Which share of S replaced by Se gives SnS2 (R-3m) a lattice parameter c of 17.863 Å, to within 0.050 Å? We find out by calculating with rev-vdW-DF2 in VASP. Here the calculations cover 0, 33.3, 66.7, 91.7 and 100 % and no other settings.

Running first at 91.7 %, we get 18.288 Å. That is too high, and one run doesn't tell us which way to go, so we try 100 % next, which gives 18.348 Å.

We take a linear estimate through the last two runs: about 32.9 %. The nearest available setting, 33.3 %, gives 17.988 Å. The linear estimate from the last two runs puts the target at about 10.1 %. So we go to 0 %, the nearest setting we have, which gives 17.736 Å. The target of 17.863 Å falls between the results for 0 % and 33.3 %, two neighbouring settings, but neither result lands within the tolerance. The closer one is 33.3 %, at 17.988 Å. If we draw a straight line between the two results, it reaches 17.863 Å at about 16.8 %.